## The minimum direct gap across crystals that contain selenium and the search for a target value

The question: which of 12 crystals that contain selenium has a minimum direct gap of 1.139 eV, within 0.090 eV? The minimum direct gap is calculated with PBEsol in GPAW 26.7.0, one candidate at a time. These calculations use structures that were relaxed with PBE.

We already know the mean atomic mass of every candidate. It is listed below:

| candidate | structure | mean atomic mass (u) |
|---|---|---|
| GeSn2Te2Se | P2_1/m | 107 |
| Hg2PbSeS2 | P3m1 | 125 |
| Mg2Cd2HgSe5 | P3m1 | 87 |
| MgBeSe2 | P6_3mc | 48 |
| Ge2Se3S | C2 | 69 |
| Mg2ZnCdSe4 | Pm | 68 |
| ZnCdSeS | P3m1 | 72 |
| SnPSe3 | P2_1/c | 77 |
| Zn4Te2SeS | P3m1 | 78 |
| Zn2Pb4Te5Se | Pm | 140 |
| BaAg2Se2 | P-3m1 | 102 |
| Zn3Be3Se2S4 | Cm | 42 |

The trend holds within crystals that contain selenium. Earlier results link a higher mean atomic mass to a smaller minimum direct gap in most cases. So the mean atomic mass guides the choice.

The search begins with Ge2Se3S, which gives 1.851 eV.

Above the target, so we move to a higher mean atomic mass. Mg2Cd2HgSe5 (87 u) yields 0.252 eV.

Linear estimate from the last two results: mean atomic mass about 77 u. Closest remaining candidate SnPSe3 (77 u) gives 1.382 eV.

The linear estimate from the last two results is a mean atomic mass of about 79 u. Among the remaining candidates, Zn4Te2SeS is nearest, with 78 u. The result is 0.284 eV.

The search ends here without a match. From the results so far and the rule that guided the search, the wanted crystal should have a mean atomic mass between 77 u and 78 u. None of the untried candidates has a mean atomic mass in that range. The closest result was that of SnPSe3, at 1.382 eV.